Screening crystals that contain tellurium for a target volume per atom

Among 12 crystals that contain tellurium, one with a volume per atom of 24.2 Å³ (within 0.7 Å³) is sought. Candidates are calculated one after the other with revTPSS in VASP 6.6.1. The known values of mean atomic mass for all candidates are given in the following table.

| candidate | structure | mean atomic mass (u) |
|---|---|---|
| Ba2ZnTeO6 | Fm-3m | 56.36 |
| ZnCdTe2 | P-4m2 | 108.25 |
| WTeO6 | P4mm | 50.93 |
| Pb3Te2S | P-3m1 | 151.48 |
| SnPbTe2 | P4/mmm | 145.28 |
| Hg3TeSeS | Imm2 | 140.07 |
| Pb2TeS | P4/mmm | 143.51 |
| PtGeTeS | R3m | 106.84 |
| PdTe2 | Pa-3 | 120.54 |
| CdPb4Te4Se | R3m | 153.06 |
| Pb3Te2Se | P-3m1 | 159.30 |
| LiAgB2Te4 | I-4 | 80.85 |

Previous results on crystals that contain tellurium were used as a guide. For these, a higher mean atomic mass has mostly been accompanied by a larger volume per atom. The first candidate is WTeO6, for which a volume per atom of 13.9 Å³ is obtained. As the result is below the target, PtGeTeS was chosen next for its higher mean atomic mass (106.84 u). This gives 19.8 Å³. A straight line through the last two results puts the target at a mean atomic mass of about 148.54 u. Of the remaining candidates, Pb3Te2S comes nearest (151.48 u), and it gives 31.3 Å³. Taking the last two results as a straight line, the target corresponds to a mean atomic mass of roughly 123.92 u. PdTe2 (120.54 u) is the nearest remaining candidate, and 23.8 Å³ is obtained for it. The search therefore stops here, since this is the crystal that was sought.